The biaxial strain in the (001) plane needed for a target minimum direct gap in MgSiP2 (I-42d)

For MgSiP2 (I-42d) we search for the biaxial strain in the (001) plane that gives a minimum direct gap of 1.15 eV within 0.02 eV. Each run is a PBE+D3 calculation in GPAW. Keep in mind that the geometries were taken from a PBE relaxation done beforehand. The setup allows runs at -1.5, 0, +1.5 and +3 % and at nothing in between.

Starting point: 0 %, which gives 1.41 eV.
That is too high, and a single run does not tell us which way to go, so we make a second run at +3 %. It gives 1.16 eV.
This is within the tolerance, and the search is complete after two runs.